Search over pressure for a target lattice parameter a of LiGeBO4 (I-4)

Using VASP with PBEsol, we change the pressure for LiGeBO4 (I-4) until its lattice parameter a lies within 0.0040 Å of 4.4261 Å. The available settings are 0, 1.5, 3 and 6 GPa, and no others.

A first calculation at 0 GPa yields 4.5126 Å. So far the result is too high, and pressure usually shortens the lattice parameters. The search therefore moves to 3 GPa and obtains 4.4658 Å. A linear estimate based on the last two runs gives about 5.5 GPa. The closest setting available is 6 GPa, with 4.4262 Å. That meets the target 4.4261 Å within the tolerance. Search complete after three runs.